Setting the mean nearest-neighbour distance of RbLiTa2O6 (Amm2) by biaxial strain in the (001) plane

Target: a mean nearest-neighbour distance of 1.9907 Å for RbLiTa2O6 (Amm2), within 0.0020 Å. Setting: biaxial strain in the (001) plane. Method: PBE in VASP 6.6.1. Runs can be done only at -3, -2, -1 and 0 %, and at no other settings.

We start at 0 %, which gives 2.0225 Å. So far the result is too high, and stretching a crystal usually moves its atoms apart. That points to -1 %, and the run there gives 2.0131 Å. A straight line through the last two runs reaches the target at about -3.4 %. The nearest available setting is -3 %, which gives 1.9908 Å. That is within tolerance of the target, so the search stops here after three runs.